### Biaxial strain in the (001) plane required for a given density in Ge (diamond)

The search determines the biaxial strain in the (001) plane at which the density of Ge (diamond) reaches 5.12 g/cm³ to within 0.01 g/cm³, using PBE calculations in VASP 6.6.1. Results are available solely for -2, -1, 0, +1 and +2 %.

Run one, at 0 %, gives 4.99 g/cm³. With the current value too low, the search moves to -1 %, because stretching a crystal usually lowers its density. This setting gives 5.06 g/cm³. By a straight line through the two latest runs, the target lies at about -1.9 %, so -2 % is next, giving 5.12 g/cm³. The result matches the target of 5.12 g/cm³ within the tolerance, so the search ends after three runs.

The following table lists all runs in chronological order.

| strain (%) | density (g/cm³) |
|---|---|
| 0 | 4.99 |
| -1 | 5.06 |
| -2 | 5.12 |